Biaxial strain in the (010) plane required for a given mean nearest-neighbour distance of Mg3Zn5O8 (Imm2)

At which biaxial strain in the (010) plane does the mean nearest-neighbour distance of Mg3Zn5O8 (Imm2) equal 1.9597 Å, within 0.0008 Å? CHGNet 0.3.0+D3(BJ) calculations in the chgnet package are used to answer this. Runs are available at -0.75, 0, +0.75 and +1.5 % and at no intermediate or further settings.

At 0 %, the first calculation gives 1.9541 Å. Because stretching a crystal usually moves its atoms apart, a value that is too low indicates which side to search. The next setting was +0.75 %, and the result was 1.9597 Å. Since this is close enough to 1.9597 Å, the search is complete.